# Searching crystals that contain yttrium for a given effective hole mass

The candidates are 8 crystals that contain yttrium. The goal is an effective hole mass of 0.45 mₑ, within 0.07 mₑ. Each candidate is calculated separately with PBE in VASP. Earlier calculations give the band gap for every candidate. They are listed below.

<table>
<tr><th>candidate</th><th>band gap (eV)</th></tr>
<tr><td>YTaO4 (I4_1md)</td><td>3.3</td></tr>
<tr><td>YNbO4 (Pmc2_1)</td><td>2.9</td></tr>
<tr><td>Y9ScIn2N12 (C2/m)</td><td>0.8</td></tr>
<tr><td>CsYCdTe2Se (Cmcm)</td><td>1.5</td></tr>
<tr><td>YScInN3 (Imm2)</td><td>1.2</td></tr>
<tr><td>YClO (P4/nmm)</td><td>5.1</td></tr>
<tr><td>Y6ScInN8 (P2/m)</td><td>0.5</td></tr>
<tr><td>Y2GeS4 (I-4m2)</td><td>1.2</td></tr>
</table>

For crystals that contain yttrium, earlier results show a trend. Where the band gap is larger, the effective hole mass is mostly larger. The choice of candidates follows this trend.

YTaO4 is calculated first. It gives 2.16 mₑ. Since the value is too high, the next crystal needs a smaller band gap. Y6ScInN8 has a band gap of 0.5 eV. Its calculated value is 0.44 mₑ. The sought crystal has been found. No further candidates are checked.